**Finding the biaxial strain in the (001) plane that gives V3WO8 (Cmmm) a target density**

The question is at which biaxial strain in the (001) plane the density of V3WO8 (Cmmm) reaches 6.136 g/cm³, within 0.020 g/cm³. I answered it with r2SCAN calculations in VASP. For this one, runs can be done at -2, -1, 0, +1 and +2 % and nowhere in between.

The first run, at 0 %, gives 6.213 g/cm³. At this point the result is too high. The physics helps here: stretching a crystal usually lowers its density. So +2 % is the sensible next step, and it returns 6.055 g/cm³. Fitting a straight line to the last two runs suggests +1.0 %. The closest setting on offer is +1 %, and the result is 6.134 g/cm³. That meets the target within the tolerance, and the search ends here.